Objective: the volume per atom at which GaN (rock salt) has a band gap of 1.14 eV, to within 0.01 eV. Method: RPBE+D4 as implemented in the unnamed code. Calculations are available only at the following settings: 8.86, 9.05, 9.235 and 9.243 Å³.

An initial run at 9.235 Å³ gives 0.87 eV. The value falls short of the target, and the direction of change is not yet known. A run at 8.86 Å³ gives 1.14 eV. Result: 8.86 Å³, giving 1.14 eV (target 1.14 eV). Total: two runs.